**Adjusting the mean nearest-neighbour distance of Sb2TeS2 (I4/mmm) by pressure**

This section follows a search for the pressure at which the mean nearest-neighbour distance of Sb2TeS2 (I4/mmm) equals 2.790 Å within 0.003 Å, using PET-MAD-S 1.6 in UPET 0.3.1. The calculations can only be run at the following settings: 0, 1.5, 3, 4.5 and 6 GPa.

We start at 0 GPa and obtain 2.858 Å.

As pressure usually brings the atoms closer together, and the present value is too high, the search moves towards 1.5 GPa. With this setting we obtain 2.837 Å.

The linear estimate from the last two runs is about 4.9 GPa. The nearest available setting is 4.5 GPa, and there the value is 2.804 Å.

A linear estimate based on the last two runs places the target at roughly 5.8 GPa. At 6 GPa, the closest setting we can use, the result is 2.790 Å.

This agrees with the target within the tolerance, which concludes the search.